Target density of states near the Fermi level of W (bcc) by varying the thickness of a film with (110) faces

Question: which thickness of a film with (110) faces gives W (bcc) a density of states near the Fermi level of 0.676 states/eV per atom, to within 0.010 states/eV per atom? Runs with VASP 6.6.1 at the PBEsol level settle it. Runs are available only at 6.7, 9, 11.2 and 13.5 Å.

First result: 0.891 states/eV per atom, at 6.7 Å. With the first run at an extreme setting and its value too high, the search can only continue to one side. 9 Å gives 0.704 states/eV per atom. Still short of the target after the last step, we go further to 11.2 Å, which yields 0.674 states/eV per atom. The result is within tolerance, which ends the search after three runs.